# Target minimum direct gap for W2SeS3 (single layer) and the strain along the line at right angles to a shortest lattice vector under uniaxial stress that yields it

Target: a minimum direct gap of 2.208 eV for W2SeS3 (single layer), within 0.007 eV. The strain along the line at right angles to a shortest lattice vector under uniaxial stress is varied. Runs use GFN1-xTB in tblite 0.8.0. Runs are available only at -1, -0.5, 0, +0.5 and +1 %.

At +1 %, the first run gives 2.070 eV. The first run sat at an extreme setting and came out too low. That leaves settings on one side only. +0.5 % is next. It gives 2.105 eV. A straight line through the last two runs reaches the target at about -0.97 %. The nearest setting available is -1 %. It gives 2.212 eV. That is close enough to 2.208 eV. Search done after three runs.